Using PET-MAD-S 1.6 in UPET, runs at several settings of strain along [0001] under uniaxial stress are made until the volume per atom of AlGaInN3 (P3m1) lies within 0.01 Å³ of 12.40 Å³. Results can be obtained for 0, +1.2, +2.4 and +3.6 %, and for no other settings.

At +1.2 %, the first run gives 12.48 Å³. So far the result is too high, and stretching a crystal usually gives it more volume. This points to 0 % as the next setting. It gives 12.40 Å³. Here the result meets the target of 12.40 Å³ within the tolerance, and the search is finished.